Which of 11 crystals of space group P3m1 has a density of states near the Fermi level of 0.29 states/eV per atom, within 0.04 states/eV per atom? The density of states near the Fermi level is calculated with PBEsol in Quantum ESPRESSO, one candidate at a time.

From earlier calculations, the volume per atom is known for every candidate:

\begin{tabular}{lr}
\hline
candidate & volume per atom (Å³) \\
\hline
SiSn3 & 30.6 \\
AlB3Sb2N2 & 13.0 \\
MgCuNF & 13.3 \\
Co5Ni4Pd & 10.9 \\
InBAsP & 19.0 \\
CoNi2Pd & 11.7 \\
AlGa3As2N2 & 16.4 \\
MgSiAs2 & 23.9 \\
Si3Sn4C & 24.2 \\
TaNbSi & 17.2 \\
TiAl & 16.3 \\
\hline
\end{tabular}

In earlier results for crystals of space group P3m1, crystals with a larger volume per atom mostly show a lower density of states near the Fermi level, and the candidates are chosen accordingly. Starting with SiSn3, the density of states near the Fermi level comes out as 0.10 states/eV per atom. Too low. Next comes Si3Sn4C, whose volume per atom is smaller at 24.2 Å³, and it gives 0.29 states/eV per atom. This matches the target of 0.29 states/eV per atom within the tolerance, and after two runs the crystal sought has been found.